Determining the share of N replaced by As that yields a target Debye temperature in GaN (wurtzite)

The aim is to determine the share of N replaced by As at which the Debye temperature of GaN (wurtzite) reaches 369 K to within 10 K. The question is addressed through calculations with r2SCAN in VASP. Runs were possible at 0, 16.7, 66.7, 83.3 and 100 % only, and the discussion below is confined to these settings.

At 66.7 %, the initial calculation yields a value of 412 K. The value lies above the target. To establish the direction of the dependence, the calculation is repeated at 100 %, where the result is 347 K. A linear estimate based on the last two runs places the target near 89 %. The closest setting that can be used is 83.3 %, and there the result is 375 K. As this value is within the tolerance of the target, the search is concluded, having required three runs in total.